We determine, with RPBE in SIESTA 5.4.2, the biaxial strain in the (100) plane at which MgSiO3 (C2/m) attains a band gap of 5.264 eV to within 0.050 eV. Structures were relaxed beforehand with LDA. Calculations are available only at -3, -1.5, 0, +1.5 and +3 %.

The first run, at 0 %, gives 4.843 eV.

Since the result is too low and a single run fixes no direction, -1.5 % is tried next and gives 5.070 eV.

The last two results, joined by a straight line, meet the target near -2.8 %. At -3 %, the closest available setting, the value is 5.293 eV.

This is within tolerance of the target, and no further runs are needed.